Problem: at which biaxial strain in the (001) plane does the density of Si3Ge3N8 (Pm) reach 4.16 g/cm³, to within 0.01 g/cm³? We answer this with PET-OMat-S calculations in UPET 0.3.1. Keep in mind that calculations are available only at -2.4, -1.2, 0, +1.2 and +2.4 %, so the answer has to be one of these settings.

The first run, at 0 %, gives 4.23 g/cm³. So far the result is too high. Recall that stretching a crystal usually lowers its density. Following that, we try +2.4 % next and obtain 4.10 g/cm³. The linear estimate through the last two runs is about +1.3 %. At +1.2 %, the nearest setting available, the result is 4.16 g/cm³. That is within the tolerance, which ends the search after three runs.